# Finding the biaxial strain in the (001) plane at which WMoO6 (P2_1/m) reaches a target in-plane stress

This search targets an in-plane stress of −4.76 GPa (within 0.60 GPa) for WMoO6 (P2_1/m) by varying the biaxial strain in the (001) plane. All runs use rVV10 in the unnamed code. I could only run calculations at -2, -1, +1 and +2 %, so the answer is restricted to these settings.

At +1 %, the first calculation yields 2.57 GPa. At this point my result was too high. It is known that more stretching needs more tensile stress, so the next setting I chose was −1 %, and it yielded −2.89 GPa. A linear estimate from the last two points gives about −1.7 %. I therefore run at −2 %, the nearest available setting, and get −6.03 GPa. I end this search without a suitable setting. The target of −4.76 GPa falls between the results of the neighbouring settings −2 % and −1 %, and both lie outside the tolerance. The better of them is −2 %, giving −6.03 GPa. A straight-line estimate between them puts the target near −1.6 %.